Finding the strain along [001] under uniaxial stress that gives SnO2 (rutile) its target minimum direct gap

We want the strain along [001] under uniaxial stress at which the minimum direct gap of SnO2 (rutile) comes to 2.78 eV, give or take 0.01 eV. Calculations with HSE06 in VASP 6.6.1 should tell us. Structural relaxation was done separately and earlier, with PBEsol. Keep in mind that the calculations can only be done at -0.8, 0, +0.8 and +1.6 %.

Starting point: 0 %, which gives 2.83 eV.

That is too high, and one run does not show which way to move, so the second run goes at -0.8 %. It gives 2.89 eV.

A linear estimate from the last two points puts the target near +0.67 %, so we run the closest setting, +0.8 %, and get 2.78 eV.

That is inside the tolerance, so the search stops here after three runs.